Which of 9 crystals of space group R3m reaches a minimum direct gap of 0.77 eV, within 0.10 eV? Candidates are calculated one after another with LDA in GPAW. Geometries come from an earlier relaxation with r2SCAN. Mean atomic mass is already known for each candidate:

```
candidate,mean atomic mass (u)
RbS3Cl,43.4
RbYBr2Cl2,67.5
ScBiO3,60.4
GaInP2,61.6
YVNi2Sn2,82.4
KYBr2Cl2,59.8
RbSe3Cl,71.6
ZnAlPS,38.8
Zn3HgSeS3,71.5
```

The choice is guided by earlier results for crystals of space group R3m: where the mean atomic mass is higher, the minimum direct gap is mostly smaller.

Candidate one, RbS3Cl, yields 1.59 eV. The value is too high. KYBr2Cl2, whose mean atomic mass is higher at 59.8 u, gives 3.95 eV. KYBr2Cl2 does not follow the rule of thumb. Its result moved away from the target, so mean atomic mass alone does not decide. To bring the value down, RbSe3Cl (mean atomic mass 71.6 u, so higher) is tried: 0.99 eV. YVNi2Sn2 follows, chosen for its higher mean atomic mass of 82.4 u. Result: 0.73 eV. The target is met within the tolerance, and this crystal ends the search.